# Screening crystals of four elements for a chosen volume per atom

The question is which of 11 crystals of four elements has a volume per atom of 22.998 Å³. A tolerance of 0.600 Å³ is allowed. Each candidate is calculated one at a time with r2SCAN in GPAW. For every candidate, the mean atomic mass is already known. It is listed below.

| candidate | mean atomic mass (u) |
|---|---|
| Li2InRhO4 (P-3m1) | 36.95 |
| Sr2MgWO6 (P4/mcc) | 47.94 |
| CaMoPb2O6 (Fm-3m) | 64.64 |
| Na12Zn2SeS7 (P3m1) | 32.27 |
| Cu2ZnSnS4 (I-4) | 54.93 |
| ZnCd2HgTe4 (P3m1) | 125.15 |
| GaInCdSe4 (P222) | 87.55 |
| CdSnTeSe (P4/mmm) | 109.42 |
| Ga3InSb2As2 (Amm2) | 89.67 |
| GeSnSeS (R3m) | 75.59 |
| BaCdFeH6 (F-43m) | 34.63 |

For crystals of four elements, mean atomic masses and volumes per atom mostly rise together in earlier results. So a higher mean atomic mass points to a larger volume per atom. The choice follows this rule.

The first calculation is for BaCdFeH6. It yields 10.966 Å³.

This is too low. So a crystal with a higher mean atomic mass comes next. That is GaInCdSe4, with a mean atomic mass of 87.55 u. It gives 27.627 Å³.

A linear estimate asks for a mean atomic mass of about 72.85 u. Of the remaining crystals, GeSnSeS is nearest, with 75.59 u. This gives 24.478 Å³.

The last two results define a straight line. It reaches the target at a mean atomic mass of roughly 69.97 u. The nearest candidate left is CaMoPb2O6, at 64.64 u, which gives 14.174 Å³.

Result: no crystal found. According to the rule that guided the search, the mean atomic mass should fall between 64.64 u and 75.59 u. The untried candidates all lie outside this range. The nearest value came from GeSnSeS, with 24.478 Å³. In total, four runs were made.